Among 11 crystals of three elements, a crystal with a longitudinal speed of sound of 5.5 km/s (tolerance 0.1 km/s) is sought. Each candidate is calculated separately with PET-OMat-S in UPET 0.3.1. Known values of mean atomic mass for all candidates:

| candidate | structure | mean atomic mass (u) |
|---|---|---|
| TaRu6W | P4/mmm | 121.40 |
| Ca3GeN | Pm-3m | 41.37 |
| Ti2Al3Ag3 | Pm | 62.54 |
| Sn4Te3Se | P4/mmm | 117.08 |
| Zr2HfN3 | P6_3/mmc | 67.16 |
| InPtSn | P4/mmm | 142.87 |
| Ni2CuMo | P-6m2 | 69.22 |
| TiV3Mn8 | P-4m2 | 53.35 |
| Al5As3P2 | I-4m2 | 42.16 |
| Si5Ge6Sn | Pm | 57.91 |
| Sr2PdPt3 | R-3m | 144.48 |

Selection rule, valid for crystals of three elements: a higher mean atomic mass mostly indicates a lower longitudinal speed of sound, according to earlier results.

The search begins with Ca3GeN, which gives 5.8 km/s. To lower the result, TiV3Mn8 is chosen, whose mean atomic mass is higher (53.35 u). Its value is 6.2 km/s. The outcome for TiV3Mn8 does not follow the rule of thumb, so mean atomic mass cannot be the only relevant quantity. The search continues with the remaining candidates. Since the value exceeds the target, the search moves to a higher mean atomic mass. Ni2CuMo, at 69.22 u, gives 5.1 km/s. From a linear estimate, the target corresponds to a mean atomic mass near 63.45 u. Ti2Al3Ag3, with 62.54 u, is the nearest remaining choice and gives 5.1 km/s. Since the value falls short of the target, the search moves to a lower mean atomic mass. Si5Ge6Sn, at 57.91 u, gives 5.5 km/s. The search is complete: the crystal sought has been identified after five runs.